At which strain along [001] under uniaxial stress does the density of Cr5B3 (I4/mcm) reach 6.88 g/cm³? A deviation of 0.01 g/cm³ is allowed. The runs use PET-OMAD-S in UPET. The settings at which a calculation may be performed are restricted to -3.6, -2.4, -1.2 and 0 %.

The first result is 6.80 g/cm³. It comes from the run at 0 %. So far the result was too low. It is known that stretching a crystal usually lowers its density. That pointed to -1.2 % as the next setting. The run gave 6.84 g/cm³. A linear estimate puts the target near -2.4 %. The nearest setting available is -2.4 %. There the result is 6.88 g/cm³. This result is within the tolerance. In total the search used three runs.